### Dependence of the volume per atom of GaN (wurtzite) on pressure

At which pressure does the volume per atom of GaN (wurtzite) equal 11.142 Å³, within 0.040 Å³? The question is answered by LDA calculations in CP2K. The admissible settings for a run are limited to 0, 4, 8 and 16 GPa.

A first calculation at 8 GPa gives a value of 10.813 Å³. At this stage the result was too low. It is known that pressure lowers the volume per atom. Accordingly, the search moved to 4 GPa, where the calculated value was 11.008 Å³. A linear estimate from the last two runs places the target near 1.3 GPa. The closest available setting is 0 GPa, which gives 11.222 Å³. For 0 GPa the result was 11.222 Å³, the closest obtained to the target of 11.142 Å³. It nevertheless lies outside the tolerance, as does the result for the other neighbouring setting, and no setting between 0 GPa and 4 GPa is available. Linear interpolation between them gives about 1.5 GPa.